## Crystals of space group P4_32_12: selection by formation energy

The formation energy of 8 crystals of space group P4_32_12 is calculated one by one with PBE+U (VASP) until one reaches -1.18 eV/atom within 0.03 eV/atom.

Candidates with their known mean atomic mass:

| candidate | mean atomic mass (u) |
|---|---|
| K2Ni2O3 | 34.80 |
| Tl2Co2O3 | 82.09 |
| Li2Fe2O3 | 24.80 |
| Ba2EuGe2 | 114.38 |
| Mn2Ag2O3 | 53.37 |
| Li2Co2O3 | 25.68 |
| Na2Mn2O3 | 29.12 |
| Mn2Tl2O3 | 80.95 |

The choice of candidates relies on earlier results for crystals of space group P4_32_12, in which a higher mean atomic mass has mostly come with a higher formation energy.

1. First candidate: Tl2Co2O3. Formation energy: -0.94 eV/atom.
2. Above target, so lower mean atomic mass next: Mn2Ag2O3, mean atomic mass 53.37 u, gives -1.17 eV/atom.

Accepted as the crystal looked for. Total: two runs.